What biaxial strain in the (110) plane brings HfN (rock salt) to the wanted volume per atom

The task is to find the biaxial strain in the (110) plane at which HfN (rock salt) has a volume per atom of 11.019 Å³, to within 0.030 Å³. The volume per atom is calculated with PET-OMAD-S in UPET. Only the settings -3.6, -2.4, -1.2 and 0 % are available for the runs, so the answer has to be one of these.

We start at 0 %. The result is 11.369 Å³. The value so far is too high. Since stretching a crystal usually gives it more volume, the next setting to try is −1.2 %, which gives 11.190 Å³. From a straight line through the two latest points, the target should be near −2.3 %. At −2.4 %, the nearest possible setting, we get 11.015 Å³. That result is close enough to 11.019 Å³, and the search stops after three runs.